Using PET-OMAD-S in UPET 0.3.1, we determine at which pressure the mean nearest-neighbour distance of CaZrIr6Si4 (P6/mmm) comes to 2.5180 Å, within 0.0010 Å. Calculations are available only at the following settings: 0, 3, 6 and 9 GPa.

A first calculation at 0 GPa yields 2.5280 Å. The value so far is too high. Since pressure usually brings the atoms closer together, the next setting to try is 6 GPa, which gives 2.5080 Å. From the last two runs, a linear estimate places the target at roughly 3.0 GPa. The next run is at 3 GPa, the closest available setting, and yields 2.5177 Å. This meets the target within the tolerance, and the search stops after three runs.